Here we search for the biaxial strain in the (001) plane that brings the density of NbRuPb2O6 (P4/mmm) to 8.834 g/cm³ within 0.010 g/cm³, using MACE-MPA-0 in MACE. We can only run the calculation at the following settings: -2.25, -1.5, -0.75 and 0 %.

We begin with 0 %, which gives 8.646 g/cm³. The value so far is too low. Since stretching a crystal usually lowers its density, the next run uses −1.5 %, which gives 8.777 g/cm³. The linear estimate from the two latest results is about −2.15 %. The closest setting to that is −2.25 %, which gives 8.840 g/cm³. That is within the tolerance, and the search ends here.